# Finding the right share of In replaced by Al for a chosen shear modulus in InP (zinc blende)

For InP (zinc blende), the aim is a shear modulus of 35.38 GPa, within 0.70 GPa. The question is what share of In replaced by Al gets there, and PBEsol calculations in VASP answer it. Here the choice is restricted: a run can be set up at 0, 25, 50, 75 and 100 %, but nowhere else.

To begin with, a calculation at 100 % yields 45.88 GPa. With the first run at a limit of the range and its value too high, the remaining candidates all lie on one side. Trying 50 % next gives 38.20 GPa. The last two points, joined by a straight line, suggest about 32 %. Taking the nearest setting, 25 %, the result is 35.18 GPa. This lands close enough to the target of 35.38 GPa, and the search stops there.